I want to know at what biaxial strain in the (0001) plane the volume per atom of Si3Ge2 (R3m) comes to 20.7 Å³, within 0.1 Å³, and I determine this from Tersoff calculations run in LAMMPS. Only the following settings can be run: -2.4, -1.2, 0, +1.2 and +2.4 %.

At 0 % the result is 21.0 Å³. Status: the value is too high. From physics, stretching a crystal usually gives it more volume. I therefore ran −2.4 % next, which returned 20.3 Å³.

From the last two runs, a linear estimate points to about −1.0 %, so I chose −1.2 % as the nearest available setting. It gives 20.6 Å³. The result is within tolerance of the target, so no further runs are needed. Total: three runs.

The table below lists every run described above, in the order I made them.

<table>
<tr><th>strain (%)</th><th>volume per atom (Å³)</th></tr>
<tr><td>0</td><td>21.0</td></tr>
<tr><td>−2.4</td><td>20.3</td></tr>
<tr><td>−1.2</td><td>20.6</td></tr>
</table>